Using PBE in VASP, we will calculate the formation energy of 12 crystals of space group I-43d one by one until we find one at -0.730 eV/atom, allowing a deviation of 0.090 eV/atom. Earlier calculations give the volume per atom of each candidate, listed in the table below.

| candidate | volume per atom (Å³) |
|---|---|
| In4Si3O12 | 12.91 |
| Tm3Co3Bi4 | 22.53 |
| Si3As4 | 21.70 |
| Si3P4 | 18.85 |
| Si3Sb4 | 27.39 |
| Tm3Ni3Pb4 | 22.27 |
| Si3N4 | 9.75 |
| Y3Co3As4 | 18.47 |
| Lu3Co3Sb4 | 20.64 |
| Y3Ni3Sb4 | 21.35 |
| Hf3Co3Sb4 | 18.81 |
| Si3Sb4O12 | 15.00 |

What do earlier results for crystals of space group I-43d tell us? Mostly, a larger volume per atom goes together with a higher formation energy, and we will let this guide the choice.

To start, we calculate Si3As4 and obtain 0.154 eV/atom. The value lies above the target. A crystal with a smaller volume per atom is therefore next: Si3Sb4O12, whose volume per atom is 15.00 Å³. It gives -2.032 eV/atom. From the last two results, a linear estimate points to a volume per atom of roughly 18.99 Å³. We try Si3P4, whose volume per atom of 18.85 Å³ is nearest, and obtain 0.043 eV/atom. Next, we draw a straight line through the last two results. It meets the target near a volume per atom of 17.42 Å³, so we take Y3Co3As4, the closest remaining candidate at 18.47 Å³, and get -0.751 eV/atom. Here we have found the crystal we wanted, after four runs.